**AlBiS3 (R3c): adjusting pressure to reach a set mean nearest-neighbour distance**

This search aimed to find the pressure that brings the mean nearest-neighbour distance of AlBiS3 (R3c) to 2.467 Å, within 0.001 Å. All runs used PET-OMat-S in UPET. Runs were only possible at 0, 0.5, 1 and 1.5 GPa.

The first run, at 1 GPa, gave 2.471 Å. Because pressure usually brings the atoms closer together and the last result was too high, the next setting followed directly: 1.5 GPa. Its run gave 2.468 Å. This was close enough to 2.467 Å, which ended the search after two runs.